# Finding the biaxial strain in the plane normal to [001] at which HfGe2 (fluorite) reaches a target pressure

For HfGe2 (fluorite), I determine with PBEsol calculations in the unnamed code the biaxial strain in the plane normal to [001] at which the pressure comes to -5.2 GPa within 0.5 GPa. For this question I was limited to -1.7, +0.13, +0.78 and +3.07 %.

I begin at +3.07 %, where I find 3.7 GPa. I began at an extreme of the setting range and obtained a value above the target. That left settings on one side only, and I continued with +0.78 %, which yielded 3.5 GPa. I continue in the same direction to +0.13 %, as the previous step was too short. It gives 1.1 GPa. A straight line through the last two runs reaches the target at about -1.58 %. The nearest available setting is -1.7 %, which gives -5.5 GPa. This matches the target of -5.2 GPa within the tolerance, so I stopped the search after four runs.